### Locating a target value of band gap among crystals that contain tellurium

We sought, among 8 crystals that contain tellurium, a crystal with a band gap of 1.65 eV, within 0.07 eV. The band gap was calculated for one candidate at a time with TM in VASP.

The table below lists the candidates together with their mean atomic mass, which is known in advance.

| candidate | structure | mean atomic mass (u) |
|---|---|---|
| ZnTe | NiAs type | 96.5 |
| HgZnTe2 | P-4m2 | 130.3 |
| Mg3BeTe4 | P-43m | 74.0 |
| GaAuTe2 | I-42d | 130.5 |
| ZnTe | R3m | 96.5 |
| TeSe3 | R-3c | 91.1 |
| TeO3 | R-3c | 43.9 |
| Cd3PbTe4 | Pm-3m | 131.9 |

Earlier results for crystals that contain tellurium show that those with a higher mean atomic mass mostly have a smaller band gap, and this trend was used to guide the choice of candidates.

We began with ZnTe (NiAs type), obtaining a band gap of 0.00 eV. The value lies below the target. The next candidate, TeO3, has a lower mean atomic mass of 43.9 u and yields 1.59 eV. The search thus ends with this crystal, whose value agrees with the target of 1.65 eV within the tolerance.